## Searching crystals of four elements for a wanted band gap

Our aim was to find a candidate among 16 crystals of four elements with a band gap within 0.20 eV of 1.03 eV. The calculations were done one crystal at a time in VASP 6.6.1 with HSE06. The structures we used were relaxed beforehand with a different method, PBE.

The known mean atomic mass values of the candidates are these:

| candidate | mean atomic mass (u) |
|---|---|
| La2YScO6 (R3) | 50.77 |
| NaLaPI (P4/mmm) | 79.94 |
| FeH2SeO5 (C2/c) | 24.09 |
| HfSnPb2O6 (P4/mmm) | 80.76 |
| GaInSbAs (R3m) | 95.31 |
| ZrHfSi2O8 (I-4m2) | 37.82 |
| BaSrHf2O6 (Imm2) | 67.79 |
| Cd5HgTe3S3 (Pm) | 103.47 |
| CaMgRh4O8 (F-43m) | 43.14 |
| TiZnBi2O6 (P4mm) | 62.72 |
| TiSiN2O (Cm) | 23.99 |
| Al3GaB2N6 (Cm) | 21.36 |
| GaInAsP (I2_12_12_1) | 72.61 |
| LaLuSc2O6 (R32) | 49.98 |
| ZnCdTeSe (Pmm2) | 96.09 |
| Lu2GaInO6 (P-3m1) | 63.05 |

Our choice was guided by earlier results for crystals of four elements, where those with a higher mean atomic mass mostly have a smaller band gap.

We started with TiZnBi2O6, which gives 2.71 eV.

The value is above the target, so we picked HfSnPb2O6, which has a higher mean atomic mass (80.76 u). Its result is 3.59 eV.

The result for HfSnPb2O6 is further from the target than before, which the rule of thumb did not predict. The mean atomic mass is only part of the story, and the search goes on. Since the value exceeds the target, the next candidate should have a higher mean atomic mass. This is Cd5HgTe3S3, at 103.47 u, which yields 0.89 eV.

Since this is within the tolerance of the target, we can stop here.